We want to find the share of Au replaced by Co at which Au (fcc) has a net spin moment per atom of 0.855 μB, allowing 0.060 μB either way. Each run is a calculation with PBEsol in VASP. Runs are available at 25, 50, 75 and 100 % and at no other settings.

The first run, at 75 %, gives 1.272 μB.
Since the value is too high and one run gives no direction, we probe at 25 %. This gives 0.379 μB.
A linear estimate from the last two runs points to about 52 %. The nearest setting available is 50 %, and there the result is 0.855 μB.
That is within the tolerance, and no further runs are needed.